Among 16 crystals with the rock-salt structure, I looked for one with an effective electron mass of 0.33 mₑ to within 0.02 mₑ, running PBE in FLEUR on one candidate after the other. All geometries come from an earlier relaxation with PBEsol.

For each candidate, the band gap from earlier calculations is as follows.

| candidate | band gap (eV) |
|---|---|
| CsF | 5.57 |
| MgO | 4.69 |
| BaSe | 1.97 |
| SrSe | 2.16 |
| NaI | 3.73 |
| PbS | 0.30 |
| KF | 6.29 |
| CaO | 3.64 |
| BaS | 2.18 |
| PbTe | 0.72 |
| LiH | 2.97 |
| RbH | 2.89 |
| KCl | 5.26 |
| RbF | 5.78 |
| BaTe | 1.57 |
| CaTe | 1.43 |

For crystals with the rock-salt structure, earlier results link a larger band gap to a larger effective electron mass in most cases. This is used to pick the next candidate.

I started with BaS and got an effective electron mass of 0.44 mₑ. The result is above the target, so I moved to a crystal with a smaller band gap, namely PbTe at 0.72 eV. It gives 0.13 mₑ. The straight line through the two most recent results crosses the target at a band gap of about 1.66 eV. BaTe, at 1.57 eV, is the closest candidate left and gives 0.37 mₑ. A linear estimate from the last two points places the target near a band gap of 1.43 eV. The nearest candidate left is CaTe (1.43 eV), which gives 0.34 mₑ. The value is acceptably close to 0.33 mₑ, which makes this crystal the answer.